Which of 10 crystals that contain zirconium has a formation energy of -3.8874 eV/atom, within 0.1000 eV/atom? The formation energy is calculated with LDA in VASP, one candidate at a time.

For each candidate, the mean nearest-neighbour distance is already known from previous calculations:

```
candidate,mean nearest-neighbour distance (Å)
ZrHfS4 (P-6m2),2.542
Zr2Ni2SiGe3 (Pm),2.448
ZrHfO4 (P2_1),2.063
ZrSn2Pb3O9 (P4/mmm),2.190
ZrCo2Si2 (I4/mmm),2.335
Sr2ZrSnS2O4 (I4/m),2.303
ZrVB2 (P4/mmm),2.262
Sr2ZrTiO6 (P4mm),2.084
ZrWSi4 (F222),2.538
ZrCoGe2 (P4/nmm),2.522
```

Within crystals that contain zirconium, the formation energy has mostly been higher where the mean nearest-neighbour distance is larger, according to earlier results. This rule, limited to crystals that contain zirconium, steers the choice of candidates.

We begin with ZrCo2Si2. Its formation energy comes out as -0.9257 eV/atom.

The value is too high. A smaller mean nearest-neighbour distance should help, so ZrHfO4 (2.063 Å) is next. Its result is -3.9565 eV/atom.

That is within the tolerance of the target, and this crystal is the one we wanted.